## Tuning the maximum zone-centre vibration frequency of NbN (NiAs type) through the share of Nb replaced by Ta

At which share of Nb replaced by Ta does NbN (NiAs type) reach a maximum zone-centre vibration frequency of 682.84 cm⁻¹, within 1.00 cm⁻¹? This is answered with r2SCAN calculations in the unnamed code. Only the settings 0, 16.7, 50, 83.3 and 100 % are available for calculation.

A first calculation at 16.7 % gives 666.35 cm⁻¹. The value is too low. The direction is not yet known, so a further run is made at 83.3 %. It yields 678.87 cm⁻¹. The direction was right, but the step was short. At 100 %, further on, the result is 682.93 cm⁻¹. This is within the tolerance. The search is complete.